We wish to identify which of 11 films with (100) faces that contain oxygen comes within 0.10 eV of a minimum direct gap of 1.79 eV. Each candidate is calculated separately in GPAW 26.7.0 with PBE.

Earlier calculations have already given the mean nearest-neighbour distance of every candidate. These values are collected in the following table.

<table>
<tr><th>candidate</th><th>crystal structure</th><th>film</th><th>mean nearest-neighbour distance (Å)</th></tr>
<tr><td>Na2HgO2(100)</td><td>I4/mmm</td><td>3.5 Å</td><td>2.064</td></tr>
<tr><td>Nb2O5(100)</td><td>C2/m</td><td>12.9 Å</td><td>1.850</td></tr>
<tr><td>Al2O3(100)</td><td>C2/m</td><td>5.8 Å</td><td>1.806</td></tr>
<tr><td>YTaO4(100)</td><td>I-4m2</td><td>4.0 Å</td><td>1.968</td></tr>
<tr><td>NaAuO2(100)</td><td>C2/m</td><td>8.9 Å</td><td>2.144</td></tr>
<tr><td>Zn3SO2(100)</td><td>Imm2</td><td>6.9 Å</td><td>1.990</td></tr>
<tr><td>Mg2Ti3O8(100)</td><td>C2/m</td><td>9.7 Å</td><td>1.889</td></tr>
<tr><td>KLaTi2O6(100)</td><td>I-42m</td><td>5.5 Å</td><td>1.989</td></tr>
<tr><td>GeO2(100)</td><td>rutile</td><td>4.5 Å</td><td>1.845</td></tr>
<tr><td>ZnSO4(100)</td><td>I-4</td><td>10.0 Å</td><td>1.565</td></tr>
<tr><td>InBiO3(100)</td><td>Pnma</td><td>12.2 Å</td><td>2.169</td></tr>
</table>

Earlier results for films with (100) faces that contain oxygen show that those with a larger mean nearest-neighbour distance mostly have a smaller minimum direct gap. We use this trend to guide our choice.

To begin with, we calculate NaAuO2(100) and find a minimum direct gap of 1.32 eV. We are below the target, so we look for a smaller mean nearest-neighbour distance. The choice falls on Na2HgO2(100), with 2.064 Å, which gives 1.65 eV. A straight line through the last two results places the target at a mean nearest-neighbour distance of about 2.030 Å. Of the remaining candidates, Zn3SO2(100) comes nearest, with 1.990 Å, and it gives 1.80 eV. Since the value lies within the tolerance, this is the crystal we set out to find. In total the search required three runs.